**Adjusting the pressure to reach a required lattice parameter a of WPb3O6 (Fm-3m)**

At which pressure does the lattice parameter a of WPb3O6 (Fm-3m) come to 8.524 Å, within 0.007 Å? This was determined from PBEsol calculations in GPAW. Apart from 0, 1.5, 3 and 6 GPa, no settings are accessible to the runs.

At 0 GPa, a value of 8.557 Å is obtained. The value so far is too high. Since pressure usually shortens the lattice parameters, the next run uses 3 GPa, which gives 8.487 Å. A linear estimate from the last two runs puts the target at about 1.4 GPa. The closest setting available, 1.5 GPa, was used and gives 8.521 Å. With this, the tolerance is satisfied and the search was stopped.